Problem: at which biaxial strain in the (001) plane does the volume per atom of Al8Cu2PtRu (C222) reach 14.835 Å³, to within 0.020 Å³? We answer this with LDA calculations in SIESTA. Keep in mind that calculations are available only at -2.25, -1.5, -0.75 and 0 %, so the answer has to be one of these settings.

Starting at -2.25 %, we find 14.447 Å³. So far the result is too low. Recall that stretching a crystal usually gives it more volume. Following that, we try -0.75 % next and obtain 14.715 Å³.

The linear estimate through the last two runs is about -0.08 %. At 0 %, the nearest setting available, the result is 14.842 Å³. This meets the target of 14.835 Å³ within the tolerance, so no further runs are needed.

The table below lists all runs described above, in the order in which they were made.

```
strain (%)  volume per atom (Å³)
-2.25                     14.447
-0.75                     14.715
0                         14.842
```